# Data on TaC (rock salt): lattice parameter a versus pressure

At which pressure does the lattice parameter a of TaC (rock salt) come to 4.4074 Å, within 0.0030 Å? The question was answered with PBEsol calculations carried out in the unnamed plane-wave code. Runs are available at 0, 4, 8, 12 and 16 GPa and at no other settings, which means the setting in question can only be one of these.

The first run, at 0 GPa, gives 4.4401 Å.

It is known that pressure usually shortens the lattice parameters. With the current value too high, this pointed the search toward 8 GPa, and the run there gave 4.4073 Å.

This lies within the tolerance, so the search ends here after two runs.

An interpolation between the runs places the exact value of 4.4074 Å at roughly 7.98 GPa.